For GaInBiAs (R3m), the share of Bi replaced by Sb is varied until the lattice parameter c is within 0.02 Å of 21.64 Å. All runs use PET-OMat-S in UPET. The permitted settings are 0, 25, 50, 75 and 100 %. No other values can be requested.

The first run, at 100 %, gives 21.43 Å.
Result of the first run, at an extreme setting: too low. Settings on one side are therefore excluded, and 50 % is run next. It gives 21.64 Å.
The result matches 21.64 Å within the tolerance. The search ends after two runs.